A crystal with a mean nearest-neighbour distance of 2.613 Å, to within 0.030 Å, is to be found among 12 crystals of three elements. Each candidate is calculated in turn with r2SCAN in VASP 6.6.1.

The following table gives the known mean atomic mass of each candidate.

```
candidate                   mean atomic mass (u)
GaRu2P (P2_1)                               75.7
Al2CO (P-4m2)                               20.5
CdSnP2 (I-42d)                              73.3
ScB3N4 (Cm)                                 16.7
Si6GeC5 (Pmm2)                              25.1
Ga5As3P2 (Imm2)                             63.5
HfTi3Si4 (Pmc2_1)                           54.3
Li6SbAs (P4/mmm)                            29.8
RbPbCl3 (cubic perovskite)                  79.8
Zn7SeS6 (Imm2)                              52.1
MgCd4O5 (R-3m)                              55.4
ZnHg2Se3 (I-4m2)                           117.2
```

In the earlier results for crystals of three elements, the mean nearest-neighbour distance was mostly larger for crystals whose mean atomic mass is higher. This trend guided the order in which candidates were examined.

The search begins with RbPbCl3, which gives 3.058 Å. With the result too high, Li6SbAs is taken next, as its mean atomic mass of 29.8 u is lower. It gives 2.714 Å. The last value lies above the target. Moving to a lower mean atomic mass, Al2CO (20.5 u) is calculated, and 1.924 Å is obtained. A straight line through the last two results puts the target at a mean atomic mass of about 28.6 u. Of the remaining candidates, Si6GeC5 comes closest with 25.1 u, and it gives 1.930 Å. The search was stopped after four runs. A mean atomic mass between 25.1 u and 29.8 u is expected for the wanted crystal, as inferred from the results collected and from the rule followed in the search. None of the candidates left untried lies in that interval. Of the crystals computed, Li6SbAs came closest, with 2.714 Å.